Calculations with PBEsol in GPAW are used to find out which biaxial strain in the (001) plane brings the volume per atom of SrHf7 (Pmm2) to 23.812 Å³, to within 0.030 Å³. It should be kept in mind that runs are possible only at 0, +0.75, +1.5 and +2.25 %.

Starting at 0 %, the calculated value is 23.127 Å³. Because stretching a crystal usually gives it more volume, and the value at this point is too low, it makes sense to move to +0.75 %. This run gave 23.348 Å³. A linear estimate from the last two runs gives about +2.32 %. The next run is therefore made at +2.25 %, the nearest available setting, and gives 23.812 Å³. With 23.812 Å³ at +2.25 %, the target is met, and the search ends after three runs.